# Search for the biaxial strain in the (001) plane that gives PtS (P4_2/mmc) a target volume per atom

The question is at which biaxial strain in the (001) plane the volume per atom of PtS (P4_2/mmc) reaches 18.400 Å³, within 0.050 Å³. Calculations with PBE in GPAW answer it. Only the settings -4.5, -3, -1.5 and 0 % are available for runs.

A first run at 0 % gives 19.098 Å³. The current value is too high. It is known that stretching a crystal usually gives it more volume. The next setting is chosen on that basis. The run uses -3 %. It gives 18.423 Å³. This matches the target of 18.400 Å³ closely enough. The search ends.